The question is at which share of Mo replaced by W the lattice parameter c of TiMo3Ge8 (Pm) reaches 8.6447 Å, within 0.0009 Å. It is answered by calculations with PBEsol in Quantum ESPRESSO. At settings other than 0, 33.3, 66.7 and 100 %, no runs could be done.

The search begins at 100 %, where the result is 8.6343 Å.

The first run was made at one end of the available range of settings, and its value was too low. Only settings on one side therefore remain, and the next run, at 66.7 %, gives 8.6377 Å.

The change was in the right direction but insufficient, so the setting is moved further to 33.3 %. This gives 8.6426 Å.

The direction was correct, the step too small. Continuing to 0 % gives 8.6471 Å.

The settings 0 % and 33.3 % are adjacent, and the target of 8.6447 Å lies between their results, but neither result falls within the tolerance. The closer of the two is 33.3 %, with 8.6426 Å. Linear interpolation between them reaches the target at about 18 %.